Problem: at which biaxial strain in the (0001) plane does the band gap of Al6AsP5 (P3m1) reach 1.297 eV, within 0.010 eV? We answer this with calculations using WC in FLEUR MaX-R8.1. The crystal structures were relaxed beforehand with PBEsol. The calculations are limited to the settings -1, 0, +1 and +2 %.

At 0 %, the calculation gives 1.161 eV. This is too low. One run alone does not tell us which way to go, so we try +2 %. It gives 1.301 eV. The tolerance is met. The search took two runs. Interpolation between the calculated points gives about +1.94 % for exactly 1.297 eV.